For BPO4 (I-4) we search for the share of O replaced by S that gives a transverse speed of sound of 4.42 km/s within 0.05 km/s. Each run is a PBEsol calculation in VASP. The setup allows runs at 25, 50, 75 and 100 % and at nothing in between.

At 50 % the result is 4.10 km/s.

We are below the target and do not yet know which way to move. So the next run is at 75 %, which gives 3.74 km/s.

A straight line through the last two runs reaches the target at about 28 %. The nearest setting we can use is 25 %, and it gives 4.39 km/s.

That is close enough to 4.42 km/s to count, so the search ends after three runs.